**Tuning the bulk modulus of La2Zr2O7 (Fd-3m) through the share of La replaced by Lu**

To find the share of La replaced by Lu at which La2Zr2O7 (Fd-3m) attains a bulk modulus of 169.67 GPa, within 0.50 GPa, we performed a series of PBEsol calculations with the unnamed code. Since runs are possible only at 0, 25, 50, 75 and 100 %, the answer is restricted to these values.

Starting at 75 %, we obtain 175.51 GPa. With the value above the target and only one run available, we probed the dependence with a calculation at 100 %, which gives 178.61 GPa. The straight line defined by the last two results crosses the target at approximately 28 %, so the next run was made at 25 %, the nearest available setting. It yields 170.98 GPa. Because the value moved towards the target but fell short, we went on to 0 %, where the calculation yields 169.34 GPa. The result is thus within the tolerance, and the search concluded after four runs in total.

All calculations referred to in the preceding paragraphs are gathered in the table below, listed chronologically.

```
share replaced (%),bulk modulus (GPa)
75,175.51
100,178.61
25,170.98
0,169.34
```